To determine at which share of Zr replaced by V the shear modulus of ZrB2 (P6/mmm) comes to 213.5 GPa (within 2.0 GPa), we performed a series of PET-OMAD-S calculations with UPET 0.3.1. Runs can be carried out only at 0, 33.3, 66.7 and 100 %, with no intermediate settings.

The first run, at 100 %, gives 234.1 GPa. With the first run placed at one end of the range of settings and its result too high, all remaining candidates lie on a single side. Among them, 66.7 % comes next, and it gives 213.1 GPa. This value is within the tolerance, so the search ends after two runs. An exact value of 213.5 GPa would correspond, by interpolation, to about 67.3 %.